# Candidate films with (11-20) faces that contain nitrogen for a prescribed minimum direct gap

The search covers 14 films with (11-20) faces that contain nitrogen. The target is a minimum direct gap of 1.5 eV with a tolerance of 0.1 eV, and each candidate is calculated singly with PBEsol in the unnamed plane-wave code.

For each candidate, earlier calculations provide the mean nearest-neighbour distance. They are summarised below.

| candidate | crystal structure | film | mean nearest-neighbour distance (Å) |
|---|---|---|---|
| In2AsN(11-20) | P3m1 | 3.9 Å | 2.18 |
| GaN(11-20) | wurtzite | 11.1 Å | 1.91 |
| AlGaPN(11-20) | R3m | 6.9 Å | 1.92 |
| ZrZnN2(11-20) | P3m1 | 6.5 Å | 1.94 |
| Mg3N2(11-20) | R-3c | 8.1 Å | 2.04 |
| In3AsPN(11-20) | P3m1 | 8.0 Å | 2.34 |
| MgSiN2(11-20) | P3m1 | 10.8 Å | 1.77 |
| In4As2PN(11-20) | R3m | 10.2 Å | 2.41 |
| Al2In2P3N(11-20) | P3m1 | 3.8 Å | 2.21 |
| YScInN3(11-20) | P3m1 | 8.3 Å | 2.18 |
| ScAlGaN3(11-20) | P3m1 | 6.4 Å | 1.89 |
| In5As3N2(11-20) | R3m | 5.9 Å | 2.32 |
| Ga4Sb2AsN(11-20) | – | 8 Å, N at the surface | 2.23 |
| In5P3N2(11-20) | R3m | 3.9 Å | 2.23 |

Among films with (11-20) faces that contain nitrogen, a larger mean nearest-neighbour distance mostly goes with a smaller value of the minimum direct gap, according to earlier results. The search uses this relation.

1. The calculation begins with ZrZnN2(11-20) and yields 2.3 eV.
2. Since the result is too high, a candidate with a larger mean nearest-neighbour distance is chosen. In2AsN(11-20) has a mean nearest-neighbour distance of 2.18 Å and gives 1.4 eV.

This is the crystal that was looked for. No further candidate needs to be examined.